Goal: an ionisation energy of 5.151 eV, within 0.200 eV, among 14 films with (010) faces. Method r2SCAN, program GPAW 26.7.0, one crystal per run. From earlier calculations, band gap is already available for each candidate:

| candidate | crystal structure | film | band gap (eV) |
|---|---|---|---|
| Cd4TeSeS2(010) | Cm | 4.3 Å | 2.640 |
| CaCl2(010) | Pnnm | 12.8 Å | 5.887 |
| HfGeO4(010) | Cmmm | 13.3 Å | 1.939 |
| Cd5Se2S3(010) | Cm | 8.4 Å | 1.924 |
| ZnSnAsP(010) | Cc | 12.2 Å | 0.767 |
| Na3In2CoO6(010) | C2/m | 4.7 Å | 0.800 |
| Ge2Sb2Te5(010) | Cm | 6.0 Å | 0.903 |
| SiSn(010) | Imm2 | 3.7 Å, H-capped | 1.904 |
| HfSiO4(010) | Cmmm | 13.1 Å | 2.247 |
| Sc4AlN5(010) | Immm | 4.4 Å | 1.222 |
| Sr2PdO3(010) | Immm | 7.9 Å | 0.398 |
| Ge2SnN4(010) | P2_1/m | 6.4 Å | 0.947 |
| Al2GaBi3(010) | Imm2 | 20.2 Å | 0.277 |
| Ag2S(010) | Cmcm | 13.9 Å | 1.666 |

Earlier results for films with (010) faces show that a larger band gap mostly goes with a higher ionisation energy. This guides the choice of candidates here.

Sr2PdO3(010) first. Result 3.391 eV. Below target, so larger band gap next: HfGeO4(010), band gap 1.939 eV, gives 7.675 eV. A line through the last two points gives band gap near 1.031 eV. Ge2SnN4(010), at 0.947 eV, is nearest. Result 6.204 eV. Above target. The next candidate, ZnSnAsP(010), has a smaller band gap of 0.767 eV and returns 5.221 eV. This is the crystal sought. Search closed.